Calculations with PBEsol in CP2K, carried out for one candidate at a time, are used to find which of 14 films that contain silicon has a surface energy of 0.506 J/m² within 0.060 J/m². Each candidate's mean nearest-neighbour distance has been determined in earlier calculations. The values are as follows.

| candidate | crystal structure | film | mean nearest-neighbour distance (Å) |
|---|---|---|---|
| RhSi(001) | P2_1/c | 10.2 Å | 2.4062 |
| TiIrSi2(001) | P2_1/m | 6.0 Å | 2.3898 |
| PdPtSi2(010) | P2_1/m | 3.6 Å | 2.4176 |
| LaTiSi2(100) | Pmn2_1 | 5.6 Å | 2.6164 |
| SiSn(11-20) | NiAs type | 3.8 Å | 2.7795 |
| Ru2SiGe(010) | Pmn2_1 | 11.7 Å | 2.4524 |
| Co2NiSi6(100) | Immm | 5.6 Å | 2.2962 |
| Co2SiGe(001) | P2_1 | 4.6 Å | 2.2673 |
| Si3Ge4Sn2C(010) | Imm2 | 4.0 Å | 2.4432 |
| TaSi2(001) | Fddd | 10.8 Å | 2.5702 |
| Ca2Si(111) | antifluorite | 4.1 Å | 3.0803 |
| NiPtSi2(100) | Pmn2_1 | 3.5 Å | 2.2651 |
| ZrTiCoSi2(100) | I-4m2 | 3.8 Å | 2.4202 |
| NiPdSiGe(110) | Pmm2 | 7.0 Å | 2.4238 |

In earlier work on films that contain silicon, crystals with a larger mean nearest-neighbour distance were mostly found to have a lower surface energy. The search uses this tendency to select candidates. For the first candidate, Co2NiSi6(100), the calculation gives 1.936 J/m². A result above the target calls for a crystal with a larger mean nearest-neighbour distance. The next candidate, SiSn(11-20) (2.7795 Å), gives 0.622 J/m². As the result exceeds the target, the next candidate has a larger mean nearest-neighbour distance. This is Ca2Si(111), at 3.0803 Å, which gives 0.539 J/m². This crystal thus meets the target of 0.506 J/m² within the tolerance and ends the search after three runs.